We sought the thickness of a film with (10-10) faces at which the band gap of InSb (wurtzite) reaches 0.70 eV, within 0.04 eV. The band gap was calculated with LDA in CP2K. The crystal structures had been relaxed beforehand with r2SCAN. Only 4, 8, 11.9 and 15.9 Å are available as settings for the runs.

At 4 Å, the result is 1.11 eV.

The first run, at one end of the range of settings, gave a value above the target. All remaining settings lay on one side of it. We therefore ran 8 Å next, which gave 0.68 eV.

This is within the tolerance, and the search ends.